Selecting one of the crystals of two elements by its minimum direct gap

The question is which of 13 crystals of two elements reaches a minimum direct gap of 3.3 eV to within 0.2 eV. Candidates are calculated one after another with PBE+D2 in ABINIT.

Earlier calculations give the following values of mean nearest-neighbour distance for the candidates.

```
candidate	structure	mean nearest-neighbour distance (Å)
MgO	rock salt	2.099
GaP	wurtzite	2.343
Li2S	antifluorite	2.469
Rb2Te	antifluorite	3.656
BeS	wurtzite	2.098
InSe	P6_3/mmc	2.640
GaN	rock salt	2.124
ZrCl4	P2/c	2.402
BeTe	wurtzite	2.431
Rb2S	antifluorite	3.330
Rb2Se	antifluorite	3.456
MoTe2	R3m	2.735
CaS	rock salt	2.840
```

The choice is guided by earlier results for crystals of two elements: in most of them, a larger mean nearest-neighbour distance is accompanied by a smaller minimum direct gap. Li2S is calculated first, giving a minimum direct gap of 4.3 eV. Too high. Moving to a larger mean nearest-neighbour distance, the search takes CaS, whose mean nearest-neighbour distance is 2.840 Å, and obtains 3.2 eV. That identifies the crystal in question, and the search stops here.